**Search over biaxial strain in the (001) plane for the minimum direct gap of Si3Ge2 (C2/m)**

Task: find the biaxial strain in the (001) plane at which the minimum direct gap of Si3Ge2 (C2/m) reaches 0.873 eV, within 0.004 eV. Calculations with PBEsol in GPAW 26.7.0 with local orbitals. Relaxation was done separately, with r2SCAN. Runs are available only at -2, -1, 0, +1 and +2 %.

At 0 %: 0.840 eV.

Too low. One run does not show the direction, so a second run at −2 %: 0.881 eV.

Target lies between the results at −2 % and 0 %. Next run at −1 %: 0.861 eV.

The two neighbouring settings −2 % and −1 % bracket the target of 0.873 eV, yet both results are outside the tolerance, so the search stops here. Nearest result: 0.881 eV, for −2 %. Linear estimate of where the target would be reached: −1.6 %.

The runs so far are listed below in chronological order.

| strain (%) | minimum direct gap (eV) |
|---|---|
| 0 | 0.840 |
| −2 | 0.881 |
| −1 | 0.861 |